Selecting from films that contain cadmium by ionisation energy

We look for a crystal with an ionisation energy of 5.2 eV within 0.1 eV among 13 films that contain cadmium. Each candidate gets its own PBE calculation in VASP 6.6.1. From earlier calculations we already know the band gap of every candidate. The table collects these values.

| candidate | crystal structure | film | band gap (eV) |
|---|---|---|---|
| MgCd2O3(11-20) | P3m1 | 3.5 Å | 1.748 |
| ZnCdHgTe3(010) | – | 9 Å, Te at the surface | 1.061 |
| Ga4CdAs4Se(11-20) | R3m | 6.2 Å | 0.605 |
| CdHg2S3(11-20) | P3m1 | 4.2 Å | 1.471 |
| CdZnS2(11-20) | P3m1 | 4.0 Å | 2.643 |
| Zn6Cd2SeS7(11-20) | – | 8 Å, Se at the surface | 2.241 |
| Cd3HgSe2S2(010) | Cm | 4.3 Å | 1.997 |
| CdHg4Te5(100) | I-4m2 | 7.1 Å | 0.748 |
| BaCd2Sb2(10-11) | P-3m1 | 3.7 Å | 0.663 |
| Tl2CdSnTe4(100) | I-42m | 8.7 Å | 1.103 |
| CdPbTe2(10-10) | R-3m | 7.8 Å | 0.796 |
| ZnCd2SeS2(010) | Imm2 | 6.2 Å | 1.534 |
| BeCdTeSe(11-20) | P3m1 | 10.4 Å | 1.654 |

We let earlier results guide the choice: for films that contain cadmium, the ionisation energy is mostly higher where the band gap is larger.

We start with Tl2CdSnTe4(100), which gives 5.4 eV. That is too high, so we take a crystal with a smaller band gap: CdPbTe2(10-10), with 0.796 eV. It gives 4.9 eV. A linear estimate from the last two results suggests a band gap of roughly 0.980 eV. The closest remaining candidate is ZnCdHgTe3(010) (1.061 eV), which yields 5.1 eV. That matches the target 5.2 eV within the tolerance, and the search stops at this crystal after three runs.